One candidate at a time, PBE calculations in VASP give the work function of 9 films that contain nitrogen, until one reaches 3.82 eV within 0.07 eV.

Each candidate's mean nearest-neighbour distance, as obtained in earlier calculations, is given in the table.

```json
[
  {"candidate": "Zr2HfCN2(001)", "crystal structure": "Immm", "film": "14.7 Å", "mean nearest-neighbour distance (Å)": 2.24},
  {"candidate": "Zr3CN2(001)", "crystal structure": "I4/mmm", "film": "20.9 Å", "mean nearest-neighbour distance (Å)": 2.28},
  {"candidate": "VMoN2(10-10)", "crystal structure": "P-3m1", "film": "9.7 Å", "mean nearest-neighbour distance (Å)": 2.04},
  {"candidate": "WMoN2(11-20)", "crystal structure": "P3m1", "film": "4.4 Å", "mean nearest-neighbour distance (Å)": 1.97},
  {"candidate": "HfTi2N3(10-10)", "crystal structure": "P-3m1", "film": "8.0 Å", "mean nearest-neighbour distance (Å)": 2.03},
  {"candidate": "Zr5CN4(110)", "crystal structure": "I4/mmm", "film": "6.9 Å", "mean nearest-neighbour distance (Å)": 2.24},
  {"candidate": "WMo3N2(100)", "crystal structure": "Imm2", "film": "4.2 Å", "mean nearest-neighbour distance (Å)": 2.10},
  {"candidate": "Y2ScInN4(010)", "crystal structure": "Cm", "film": "5.1 Å", "mean nearest-neighbour distance (Å)": 2.20},
  {"candidate": "TiMoN(100)", "crystal structure": "I-4m2", "film": "8.5 Å", "mean nearest-neighbour distance (Å)": 2.05}
]
```

Among films that contain nitrogen, a larger mean nearest-neighbour distance has mostly gone with a smaller work function in earlier results. The search uses this as a guide.

First, Zr3CN2(001) is calculated: 2.42 eV.

Too low, so we move to a smaller mean nearest-neighbour distance: VMoN2(10-10), with 2.04 Å, gives 4.33 eV.

By a straight line through the two latest results, the target lies near a mean nearest-neighbour distance of 2.10 Å. WMo3N2(100), at 2.10 Å, is nearest and gives 3.86 eV.

The result is within tolerance, and the search ends with this crystal after three runs.